# Screening crystals of space group Imm2 for a target band gap

Among 10 crystals of space group Imm2, we look for one whose band gap lies within 0.05 eV of 0.48 eV. The calculations use GPAW at the revPBE level, one candidate at a time. The volume per atom of each candidate is known from earlier calculations and is listed below.

```
candidate,volume per atom (Å³)
Si3Ge,21.555
AlGaInP3,23.113
YAlGaN3,11.329
Al2GaSb2As,28.418
AlGaInN3,10.643
In3SbAsP,31.128
Al3As2P,23.009
Al2GaAsP2,22.242
Al3SbAsP,25.023
ScAlGaN3,10.145
```

Among crystals of space group Imm2, a larger volume per atom has mostly gone with a smaller band gap in earlier results. The search uses this to decide which candidate to try. We begin with Al3SbAsP, which gives 1.18 eV. Too high. The next choice is In3SbAsP, whose volume per atom of 31.128 Å³ is larger, and it yields 0.00 eV. From the last two results, a linear estimate places the target at about 28.645 Å³ in volume per atom. Among those left, Al2GaSb2As is nearest, with 28.418 Å³, and returns 0.44 eV. This is the crystal the search was looking for, so it ends here.